### Which of the crystals that contain sodium has the wanted band gap

The task is to find, among 9 crystals that contain sodium, a crystal with a band gap of 1.549 eV, within 0.100 eV. We calculate the band gap for one candidate after another, with PBE+D3 in SIESTA 5.4.2.

Before starting, it helps to recall the formation energy of the candidates, known from earlier calculations:

```
candidate	formation energy (eV/atom)
NaHO (Pbcm)	-1.466
Na6CdBr8 (Fm-3m)	-1.769
Na2SiO3 (Cmc2_1)	-2.466
RbNaH2O2 (Pm)	-1.395
KNaLi2I2Cl2 (R3m)	-1.798
Na3AsS4 (P-42_1c)	-0.929
Na6CdCl8 (Fm-3m)	-1.944
Na6CdI8 (Fm-3m)	-1.509
Na6AsPS8 (P-4)	-1.007
```

To choose among the candidates, we use a trend seen in earlier results for crystals that contain sodium: those with a higher formation energy mostly show a smaller band gap. We start the search with Na6CdBr8 and obtain 3.451 eV. Since the value is too high, the next candidate should have a higher formation energy. We take Na6AsPS8, with -1.007 eV/atom, which gives 1.431 eV. Since the value is too low, the next candidate should have a lower formation energy. We take RbNaH2O2, with -1.395 eV/atom, which gives 2.559 eV. At this point the search has found no crystal that fits. The wanted formation energy should lie between -1.395 eV/atom and -1.007 eV/atom, as the results and the guiding rule indicate, and no candidate left to try lies in that range. Across three runs, the closest value was 1.431 eV, for Na6AsPS8.